# Matching a set band gap within crystals that contain magnesium

Which of these 11 crystals that contain magnesium has a band gap of 3.1 eV, within 0.2 eV? We find out by calculating one candidate after another with r2SCAN in the unnamed plane-wave code.

Known volumes per atom of the candidates, from earlier calculations:

| candidate | structure | volume per atom (Å³) |
|---|---|---|
| BaMg2Ge2 | I4/mmm | 24.7 |
| Mg2ZnCdO4 | Pmm2 | 10.5 |
| MgTa2SiO8 | P2 | 10.1 |
| Mg4ZnO5 | Immm | 9.4 |
| Mg2GeSnO6 | C2/m | 10.0 |
| Y6MgAg | P-6m2 | 29.0 |
| Mg4Cd3O7 | C2/m | 11.1 |
| Y3Mg2Zn | P-3m1 | 25.9 |
| Mg3CdSe4 | P-43m | 26.9 |
| MgZnGe2As4 | I-4 | 23.6 |
| MgAg2SnSe4 | I-42m | 27.4 |

The choice is guided by earlier results for crystals that contain magnesium, in which a larger volume per atom mostly meant a smaller band gap.

Starting with Mg2ZnCdO4, we get a band gap of 2.0 eV.

The result is below the target, so we move to a smaller volume per atom. Mg2GeSnO6 has 10.0 Å³ and gives 3.2 eV.

This crystal meets the condition, and the search ends here.